The target is a minimum direct gap of 0.74 eV, within 0.10 eV, among 13 films that contain tin. Each candidate is calculated in turn with PBEsol, using VASP 6.6.1. From earlier calculations, the mean nearest-neighbour distance of every candidate is already known:

| candidate | crystal structure | film | mean nearest-neighbour distance (Å) |
|---|---|---|---|
| MgZn2SnO4(010) | – | 11 Å, Sn at the surface | 1.972 |
| HfSnO4(110) | I4_1md | 9.6 Å | 2.009 |
| Cs2SnBrCl5(100) | I4mm | 11.1 Å | 2.715 |
| Mg2SnO4(010) | Pbam | 9.8 Å | 1.974 |
| Na2CdSnS4(001) | I-42m | 13.1 Å | 2.555 |
| Sn2SeS(110) | – | 8 Å, S at the surface | 2.710 |
| MgSnO3(0001) | R-3 | 18.8 Å | 2.019 |
| Cs2SnI4Br2(110) | Imm2 | 13.2 Å | 2.993 |
| BaAg2SnSe4(010) | I222 | 11.1 Å | 2.620 |
| MgSnSb2(11-20) | R3m | 9.3 Å | 2.767 |
| SnSiO4(010) | P2_12_12 | 9.8 Å | 1.767 |
| Ca2ZrSnS6(010) | P2_1/c | 10.5 Å | 2.514 |
| TiSnSe4(110) | Imma | 10.4 Å | 2.511 |

Among films that contain tin, a larger mean nearest-neighbour distance has mostly gone with a smaller minimum direct gap in earlier results, and the search uses this to choose.

1. For MgZn2SnO4(010), the first candidate, the calculation gives 2.35 eV.
2. With the result too high, BaAg2SnSe4(010) is chosen for its larger mean nearest-neighbour distance of 2.620 Å. It returns 0.94 eV.
3. A straight line through the last two results puts the target at a mean nearest-neighbour distance of about 2.712 Å. Of the remaining candidates, Sn2SeS(110) comes nearest (2.710 Å) and gives 0.74 eV.

The search ends here, since this crystal meets the target of 0.74 eV.